Among 13 crystals that contain bismuth, one with a band gap of 2.5 eV, within 0.1 eV, was sought. Candidates were calculated one after another with PBEsol, using the unnamed code.

Earlier calculations had given the shortest interatomic distance for each candidate, listed in the table below.

| candidate | structure | shortest distance (Å) |
|---|---|---|
| Na3Bi | P6_3/mmc | 3.13 |
| Bi2Pt | Pa-3 | 2.78 |
| Li3Bi | Fm-3m | 2.88 |
| BiPd | NiAs type | 2.81 |
| BiFeO3 | P4mm | 1.81 |
| Cs2AgBiBr6 | Fm-3m | 2.75 |
| BiVO4 | I4_1/a | 1.72 |
| AlBiO3 | cubic perovskite | 1.88 |
| AlBiO3 | R3c | 1.88 |
| Ba2TaBiO6 | R-3 | 1.99 |
| BiP | zinc blende | 2.77 |
| NiBi | NiAs type | 2.58 |
| Cs2NaBiF6 | Fm-3m | 2.26 |

Among crystals that contain bismuth, a larger shortest interatomic distance had mostly gone with a smaller band gap in earlier results. The choice was guided by this. The first candidate was BiP, whose band gap came out as 0.0 eV. The value lay below the target, so Ba2TaBiO6, with a smaller shortest interatomic distance (1.99 Å), followed. It gave 2.5 eV. With this result the crystal sought was found, and no further candidates were calculated.